Which of 12 films with (100) faces that contain oxygen has an electron affinity of 4.30 eV, within 0.20 eV? The electron affinity was calculated for one candidate at a time with LDA in VASP 6.6.1. The table below gives, for each candidate, the band gap obtained in earlier calculations.

```
candidate       crystal structure                    film  band gap (eV)
SiGeN2O(100)                 P2_1                   4.8 Å            2.8
HfO2(100)                P4_2/nmc                   7.0 Å            3.6
ZrTiO4(100)                  P2_1                   9.7 Å            2.5
Zr2TeSO2(100)                P2_1                  17.4 Å            1.0
TaNbO5(100)                Pmn2_1                   5.7 Å            2.2
HfGeO4(100)                  Cmmm                   9.7 Å            0.8
HfSnO4(100)                  Cmmm                  13.4 Å            1.5
LaLuO3(100)                  Pnma                  11.8 Å            3.2
Mg2ZnO3(100)               P2_1/m                   5.1 Å            1.0
Hf3Sn2O10(100)                  –  9 Å, Sn at the surface            0.5
AlGaO3(100)                  C2/m                   5.8 Å            3.2
ZrSi3O8(100)                 Cmmm                   8.9 Å            1.9
```

Within films with (100) faces that contain oxygen, the band gap and the electron affinity have mostly moved in opposite directions in earlier results, those with a larger band gap having a smaller electron affinity. The next candidate is chosen accordingly.

The search begins with Zr2TeSO2(100), which gives 4.56 eV. The value lies above the target. ZrSi3O8(100), whose band gap is larger at 1.9 eV, is therefore calculated next and gives 5.10 eV. Against the rule of thumb, ZrSi3O8(100) takes the result further from the target. This indicates that the band gap does not account for everything, and the search is continued. To lower the result, a candidate with a larger band gap is needed. TaNbO5(100), at 2.2 eV, gives 4.17 eV. This is the crystal that was looked for, and the search concludes after three runs.